# Which share of N replaced by P puts the lattice parameter a of YN (rock salt) where I want it

Using PBE in Quantum ESPRESSO, I vary the share of N replaced by P until the lattice parameter a of YN (rock salt) is 5.67 Å to within 0.04 Å. The settings open to me are 0, 25, 50, 75 and 100 %, and nothing else.

Starting at 0 %, I get 4.91 Å. My starting point was already at the end of the range, and the result there was too low. That leaves only one direction to go, so the next run was 50 %, which gave 5.34 Å.

The linear estimate from the last two runs is about 88 %. I used 100 %, the closest setting, and got 5.67 Å. Close enough to 5.67 Å. Search done.